Finding the pressure that gives ZnO (zinc blende) a chosen density

This section looks for the pressure at which ZnO (zinc blende) has a density of 5.90 g/cm³. A deviation of 0.02 g/cm³ is allowed. The calculations use r2SCAN in VASP. Results can be computed for 0, 3, 6, 9 and 12 GPa, but not for any other setting.

The first run, at 12 GPa, gives 6.10 g/cm³. So far the result is too high. Since pressure raises the density, the next setting should be 9 GPa. The run with 9 GPa gives 6.00 g/cm³. I drew a straight line through the last two results. It meets the target at about 6.0 GPa. The nearest setting is 6 GPa, which gives 5.91 g/cm³. The result matches 5.90 g/cm³ within the tolerance. So the search stops after three runs.